### Finding the thickness of a hydrogen-capped film with (111) faces at which C (diamond) reaches a given electron affinity

At which thickness of a hydrogen-capped film with (111) faces does the electron affinity of C (diamond) reach 0.90 eV, within 0.01 eV? RPBE calculations in VASP answer this. Calculations are available only at the following settings: 6.2, 8.2, 10.3 and 12.3 Å.

The search begins at 12.3 Å, with a result of 0.85 eV. Because the first setting lay at the limit of the range and the value came out too low, only one side is left to search. The run at 8.2 Å gives 0.90 eV. This is within the tolerance, which ends the search after two runs.